# Dependence of the band gap of HfSe2 (CdI2 type) on number of layers

For HfSe2 (CdI2 type), the number of layers that gives a band gap of 0.42 eV within 0.01 eV is determined with PBE, using GPAW. The geometries used here were obtained from an earlier relaxation with PBE+D3(BJ). Calculations can be carried out at 1, 2, 3 and 4 layers and at no other settings.

A first run is made at 4 layers and gives 0.35 eV. 3 layers was chosen next and gave 0.37 eV. It was selected because the first run, made at an extreme setting, gave a value that was too low, which leaves only the settings on one side.

The change was in the right direction but too small. A further step to 2 layers is made and gives 0.42 eV. This lies within the tolerance of the target, and the search is stopped here.